### Screening of crystals that contain zinc for a target band gap

Which of 11 crystals that contain zinc has a band gap of 1.07 eV within 0.07 eV? To answer this, candidates were calculated one after another using r2SCAN as implemented in GPAW. Prior to these calculations, the geometries were optimised with PBEsol.

For all candidates, the mean atomic mass is available beforehand, as listed below.

| candidate | mean atomic mass (u) |
|---|---|
| ZnCu2SiS4 (I-4) | 43.6 |
| ZnCdTe2 (R3m) | 108.2 |
| MgZnCd2O4 (P3m1) | 47.3 |
| ZnAg2SnTe4 (I-42m) | 113.8 |
| Mg3ZnS4 (Cmmm) | 33.3 |
| ZnTe (rock salt) | 96.5 |
| SrZn2P2 (P-3m1) | 56.1 |
| ZnTe (NiAs type) | 96.5 |
| Zn4TeSeS2 (P3m1) | 66.5 |
| ScZn2Ni (Heusler) | 58.6 |
| Zn4TeSeS2 (Pm) | 66.5 |

For crystals that contain zinc, earlier calculations indicate that the band gap is mostly smaller where the mean atomic mass is higher. This relation informed the order in which candidates were examined. The first candidate is ScZn2Ni, for which the band gap comes out at 0.00 eV. The result is under the target, so we moved to Mg3ZnS4, a crystal with a lower mean atomic mass (33.3 u). Its value is 1.83 eV. From the last two results, a linear estimate gives a mean atomic mass of approximately 43.8 u. Among the candidates not yet calculated, ZnCu2SiS4 (43.6 u) is nearest, and its value is 2.09 eV. That ZnCu2SiS4 lies further from the target than expected shows that the mean atomic mass is not all that matters. Being above the target, this result points to a higher mean atomic mass. SrZn2P2, with 56.1 u, was therefore calculated next and gives 1.08 eV. This crystal meets the requirement, and no further candidates were examined.